### The Grüneisen parameter of HfN (rock salt) as a function of pressure

This section determines the pressure at which HfN (rock salt) attains a Grüneisen parameter of 1.842, within 0.040, using PET-OMAD-S calculations carried out in UPET. Calculations are available at 0, 3, 6 and 12 GPa and at no other settings.

A first calculation is made at 0 GPa and returns 1.531.
The first run was placed at one end of the range of settings, and its result came out too low. Only settings on one side are left to try, so the search moves to 6 GPa, which gives 1.824.
With 1.824 at 6 GPa, the target of 1.842 is reached within the tolerance. The search took two runs.